In this part I wanted to find out at which biaxial strain in the (001) plane the mean nearest-neighbour distance of SiC7 (P-43m) reaches 1.6485 Å, within 0.0008 Å. To answer this I ran calculations with PBE in SIESTA. Only 0, +0.8, +1.6 and +2.4 % could be used as settings in my runs.

I began with a run at 0 %, which gave 1.6432 Å. The value so far was too low. Since stretching a crystal usually moves its atoms apart, I moved to +1.6 %, which gave 1.6542 Å. A linear estimate from the last two runs put the target at about +0.77 %. I could not use that value exactly, so I ran +0.8 % instead and obtained 1.6486 Å. Since this lies within the tolerance, I took it as the final result and stopped.